### Solving for the biaxial strain in the (001) plane at which HfO2 (rutile) reaches a target mean nearest-neighbour distance

The target is a mean nearest-neighbour distance of 2.0989 Å for HfO2 (rutile), within 0.0006 Å. The setting to vary is the biaxial strain in the (001) plane. Each run uses CHGNet 0.3.0 in the chgnet package. The search is limited to the settings -0.8, 0, +0.8 and +1.6 %.

The first run is at -0.8 %. It gives 2.0822 Å. The value so far is too low. We know that stretching a crystal usually moves its atoms apart. The next setting is therefore 0 %. It gives 2.0968 Å.

This moved toward the target but did not reach it. The next setting is +1.6 %, beyond the last. It yields 2.1006 Å. From the last two runs, a straight line gives about +0.88 %. We take +0.8 %, the nearest setting. It returns 2.0992 Å. This is within the tolerance. The search ends.